Which crystal should we pick? The candidates are 11 films with (110) faces that contain molybdenum. The goal is a surface energy of 2.781 J/m², within 0.080 J/m². We compute the surface energy of each candidate separately, with r2SCAN in the unnamed plane-wave code. Each candidate's mean nearest-neighbour distance is known from earlier calculations. The table lists them.

| candidate | crystal structure | film | mean nearest-neighbour distance (Å) |
|---|---|---|---|
| NiMoO4(110) | Cmcm | 14.1 Å | 1.79 |
| Mo(110) | bcc | 19.9 Å | 2.69 |
| TaNb4Mo5(110) | P4/mmm | 4.5 Å | 2.64 |
| ZnMoO4(110) | P2/c | 10.8 Å | 1.82 |
| MoAs2(110) | C2/m | 9.1 Å | 2.53 |
| TiMo8(110) | I4/mmm | 13.3 Å | 2.67 |
| Ta5CoMo4(110) | P4/mmm | 4.5 Å | 2.56 |
| W4Mo3(110) | I4/mmm | 6.7 Å | 2.67 |
| Ta3WMo2(110) | P4/mmm | 4.5 Å | 2.66 |
| WMoN(110) | P2/m | 7.4 Å | 2.10 |
| MoSi2(110) | I4/mmm | 11.3 Å | 2.55 |

Among films with (110) faces that contain molybdenum, a larger mean nearest-neighbour distance mostly goes with a higher surface energy. This guides our choice. We start with NiMoO4(110). The result is 2.273 J/m². To bring the value up, the next candidate has a larger mean nearest-neighbour distance: WMoN(110) (2.10 Å). The result is 2.470 J/m². A linear estimate from the last two results points to a mean nearest-neighbour distance near 2.59 Å. The closest remaining candidate is Ta5CoMo4(110), with 2.56 Å. Its result is 2.793 J/m². We have found the crystal we were looking for. The search is over.